## Search among crystals that contain iodine for a target shear modulus

A search was made among 11 crystals that contain iodine for a shear modulus of 13.6 GPa, within 0.4 GPa, with each candidate calculated in turn using PBEsol in VASP. The table below gives the volume per atom of every candidate, as known from previous calculations.

| candidate | structure | volume per atom (Å³) |
|---|---|---|
| CsRbI2 | P-3m1 | 52.121 |
| K3Mo2IO7 | P6_3/mmc | 19.434 |
| FeAsI | Pmn2_1 | 18.742 |
| Ca2SbI | P3m1 | 37.742 |
| CsAuI3 | I4/mmm | 39.558 |
| K3LiI4 | Pm-3m | 39.695 |
| Ag2PbAsI | P3m1 | 26.731 |
| LiSe3I | P6_3 | 38.899 |
| Cs4IBr3 | Im-3m | 40.478 |
| RbKIBr | P4/mmm | 42.085 |
| Na4I3Cl | Pm-3m | 30.435 |

Earlier work on crystals that contain iodine had shown a general tendency for a larger volume per atom to accompany a lower shear modulus, and the search followed this tendency.

Starting with CsRbI2, the calculation gave 4.4 GPa. Being too low, the result led to the choice of RbKIBr, a crystal with a smaller volume per atom of 42.085 Å³, which yielded 6.4 GPa. As the value fell short of the target, the next candidate was LiSe3I, whose volume per atom was smaller at 38.899 Å³. The result was 2.9 GPa. Against the expected tendency, LiSe3I gave a value further from the target, so the volume per atom could not account for everything. Being too low, the result led to the choice of Na4I3Cl, a crystal with a smaller volume per atom of 30.435 Å³, which yielded 9.9 GPa. A straight line through the last two results put the target at a volume per atom of about 25.961 Å³. Of the candidates left, Ag2PbAsI came nearest, at 26.731 Å³, and it gave 13.6 GPa. This result identified the crystal that had been sought, after five runs.